**Tuning the band gap of ZrSn3C4 (P-43m) by strain along [001] under uniaxial stress**

My aim in this section is to find the strain along [001] under uniaxial stress at which ZrSn3C4 (P-43m) attains a band gap of 1.71 eV, to within 0.01 eV. The calculations were done with RPBE, using PySCF 2.15.1. Before these calculations, I relaxed the structures with a different method, PBEsol. The available data are limited to the settings 0, +0.5, +1 and +1.5 %.

At +1.5 %, the starting point, the result is 1.67 eV. I began at one end of the range of settings, and the result there was too low. All remaining candidates lie on the opposite side, so the second run uses +1 %. It gives 1.71 eV. The result falls within the tolerance, and two runs were enough to reach it.